On the choice of biaxial strain in the (0001) plane that gives GePb3C2 (P3m1) a desired volume per atom

This section follows a search for the biaxial strain in the (0001) plane that gives GePb3C2 (P3m1) a volume per atom of 22.820 Å³, within 0.020 Å³, the volume per atom being calculated with MACE-MPA-0 in MACE. Runs are possible at no settings other than -0.75, 0, +0.75 and +1.5 %, so the question can be answered only to within the spacing of this set.

At 0 %, the starting point, the result is 22.567 Å³. It is known that stretching a crystal usually gives it more volume. With the current value too low, this fixes the side on which the search must continue, and the run with +0.75 % returned 22.703 Å³.

A linear estimate from the last two results places the target at about +1.40 %, so the next run is made at +1.5 %, the closest setting available, and gives 22.812 Å³. That meets the target. The setting sought is +1.5 %, with a result of 22.812 Å³, found in three runs.